Calculations with PET-OMat-S in UPET are carried out at several values of the strain along [010] under uniaxial stress until the volume per atom of Si5Sn2C (Cmm2) lies within 0.010 Å³ of 20.503 Å³. The available runs are limited to the settings -2.25, -1.5, -0.75 and 0 %.

The first calculation, at 0 %, yields 20.742 Å³. The search has so far produced a value that is too high. Because stretching a crystal usually gives it more volume, it proceeds to -0.75 %, where the result is 20.663 Å³. The straight line through the two most recent results meets the target at about -2.27 %. The nearest possible setting is -2.25 %, and it gives 20.498 Å³. That result lies within the tolerance, and the search is complete.

For reference, the runs are set out below in the order in which they were made.

```
strain (%)  volume per atom (Å³)
0                         20.742
-0.75                     20.663
-2.25                     20.498
```